**Finding the biaxial strain in the (0001) plane that gives Si4Ge5Sn (R3m) the wanted mean nearest-neighbour distance**

Goal: the biaxial strain in the (0001) plane that brings the mean nearest-neighbour distance of Si4Ge5Sn (R3m) to 2.4318 Å, within 0.0010 Å. Each run is a calculation with PBE in VASP. The calculations can be set up at -3, -2, -1 and 0 %, and at no other settings.

First run: at 0 %, the value is 2.4410 Å. The value so far is too high. Since stretching a crystal usually moves its atoms apart, the next run moves to −1 %, which gives 2.4367 Å. A linear estimate from the last two points puts the target near −2.1 %. I run at −2 %, the closest setting, and get 2.4311 Å. The target of 2.4318 Å is now met within the tolerance, so the search ends after three runs.

For reference, here are all of these runs in the order they were carried out.

| strain (%) | mean nearest-neighbour distance (Å) |
|---|---|
| 0 | 2.4410 |
| −1 | 2.4367 |
| −2 | 2.4311 |